We have 16 crystals of space group Cm and want one with a volume per atom of 25.3 Å³, allowing 0.8 Å³. Calculations with r2SCAN in VASP 6.6.1 are made for one candidate at a time. Each candidate's mean atomic mass is already available. The table below collects these values.

| candidate | mean atomic mass (u) |
|---|---|
| Sn2Bi2Se5 | 116.7 |
| ZrHfTi2MoN5 | 53.1 |
| AlGaIn4As3P3 | 72.8 |
| Zn2CdHgS4 | 71.5 |
| In5Sb2P3 | 91.1 |
| Cd3Te2Se | 111.9 |
| Si4GeSn7C4 | 66.5 |
| ZrWN | 96.4 |
| Ta2Nb4Se15 | 91.3 |
| WMo7N8 | 60.5 |
| Cd7Te3Se3S | 102.8 |
| Al2In4AsPN4 | 56.3 |
| Ti5NbC3N3 | 34.2 |
| Ta4Nb2C3 | 105.1 |
| Al2AsP | 40.0 |
| Cd5SnSeS5 | 76.7 |

We let earlier results for crystals of space group Cm guide the choice. In those, a higher mean atomic mass mostly came with a larger volume per atom.

The first candidate is Al2In4AsPN4, and its volume per atom comes out as 17.2 Å³. We fall short of the target, so the next candidate is Cd5SnSeS5, with a higher mean atomic mass of 76.7 u. Its result is 26.3 Å³. By a straight-line estimate, we want a mean atomic mass of about 74.5 u. The remaining candidate closest to this is AlGaIn4As3P3, at 72.8 u, and it gives 25.1 Å³. The search is finished, since this crystal comes close enough to 25.3 Å³. It took three runs.